## Tuning the minimum direct gap of ZnSnS2 (R3m) by biaxial strain in the (0001) plane

Runs with rev-vdW-DF2 in Quantum ESPRESSO 7.5 are used to find the biaxial strain in the (0001) plane at which ZnSnS2 (R3m) reaches a minimum direct gap of 1.21 eV. A deviation of up to 0.02 eV is accepted. Runs are possible only at -2.4, -1.2, 0, +1.2 and +2.4 %.

The search begins with a run at 0 %, which gives 1.06 eV. The value is below the target. The direction is not yet known, so a second run follows at +1.2 %. It gives 0.96 eV. The result moved away from the target. Reversing the direction, we run at −2.4 % and get 1.32 eV. A linear estimate from the last two runs points to about −1.3 %. We run at −1.2 %, the closest setting available. The result is 1.20 eV. This is close enough to the target of 1.21 eV. The search is complete.